**Selecting from crystals of space group R-3m by electronic permittivity**

Calculations with PBEsol in VASP are used to find which of 11 crystals of space group R-3m has an electronic permittivity of 6.040. Candidates are taken one by one, and a deviation of up to 0.200 is accepted. Earlier calculations give the band gap for each candidate, as listed below.

| candidate | band gap (eV) |
|---|---|
| Mg3ZnGe2O8 | 2.340 |
| Mg2ZnCdO4 | 1.751 |
| Li4BrN | 1.676 |
| SrMgTe2 | 1.624 |
| CaGeN2 | 0.779 |
| Ca2AsBr | 1.299 |
| Sr2CuBrO2 | 2.367 |
| CaCN2 | 3.511 |
| SrMgSe2 | 2.147 |
| NaTaN2 | 1.230 |
| ScAl2InN4 | 1.446 |

Earlier results for crystals of space group R-3m show that those with a larger band gap mostly have a lower electronic permittivity. This guides the choice of the next candidate. The first calculation, for Ca2AsBr, gives 6.276. The value lies above the target, so the next candidate needs a larger band gap. ScAl2InN4, with 1.446 eV, gives 7.652. Contrary to the rule of thumb, ScAl2InN4 takes the value away from the target. So the band gap does not settle everything. The search proceeds. Since the value is too high, SrMgSe2 is chosen next for its larger band gap, 2.147 eV. It gives 6.153. The target of 6.040 is met by SrMgSe2, at 6.153. That took three runs.